The goal is to find which of 11 crystals of two elements has a basal-plane product of resistivity and mean free path of 17.44 ×10⁻¹⁶ Ω m², within 0.40 ×10⁻¹⁶ Ω m². The basal-plane product of resistivity and mean free path is calculated with PBEsol in VASP, one candidate at a time.

For each candidate, the volume per atom is already known from earlier work. The table shows these values.

\begin{tabular}{lrr}
\hline
candidate & structure & volume per atom (Å³) \\
\hline
Al2Pt & CdI2 type & 15.261 \\
TaAl3 & P4/mmm & 16.431 \\
V3Pd2 & I4/mmm & 13.599 \\
Sn5C & P3m1 & 28.148 \\
VSb2 & I4/mcm & 19.512 \\
LiHf2 & I4/mmm & 20.340 \\
Cu2Pt & CdI2 type & 12.836 \\
PtRh & P4/nmm & 14.260 \\
NbB2 & P6/mmm & 9.092 \\
CoAg & R-3m & 13.715 \\
CuAu2 & I4/mmm & 15.142 \\
\hline
\end{tabular}

We use a trend to guide the search. For crystals of two elements, earlier results link a larger volume per atom to a larger basal-plane product of resistivity and mean free path in most cases.

The search begins with Sn5C. Its basal-plane product of resistivity and mean free path is 33.33 ×10⁻¹⁶ Ω m². This result is too high. So the next candidate should have a smaller volume per atom. I chose VSb2, with a volume per atom of 19.512 Å³. It gives 17.37 ×10⁻¹⁶ Ω m². With 17.37 ×10⁻¹⁶ Ω m², VSb2 is a match. In total, two runs were made.